Using RPBE in GPAW, we go through 8 crystals that contain gallium one by one, looking for a band gap of 2.281 eV within 0.100 eV. For the structures, we relied on a prior relaxation with PBEsol.

We already have the mean atomic mass for all candidates, as listed below.

```
candidate       structure  mean atomic mass (u)
Ga2In4Sb2AsP3          Cm                    84
Al5Ga2InSb2As6         Pm                    68
Ga2InSb2As           P3m1                    95
Ti4AlGaC2           P-3m1                    39
AlGa3SbAs2P            Pm                    67
AlGa2N3              P3m1                    35
Al3GaO6                R3                    25
GaCuSn               I4mm                    84
```

In earlier results for crystals that contain gallium, the ones whose mean atomic mass is higher mostly have a band gap that is smaller, so the mean atomic mass is a useful guide here. The search begins with GaCuSn. Its band gap is 0.000 eV. That is too low, so a crystal with a lower mean atomic mass is next: Ti4AlGaC2, whose mean atomic mass is 39 u. It gives 0.000 eV. Below the target. Al3GaO6 has a lower mean atomic mass, 25 u, and gives 4.950 eV. From a straight line through the last two results, the target lies at a mean atomic mass of about 33 u. The best match left is AlGa2N3, with 35 u, and it gives 2.526 eV. The search stops here without a match. Going by the results so far and the rule that guided the search, the crystal we are after should have a mean atomic mass between 35 u and 39 u, but none of the candidates not yet tried falls in that range. The closest result came from AlGa2N3, at 2.526 eV. This took four runs in total.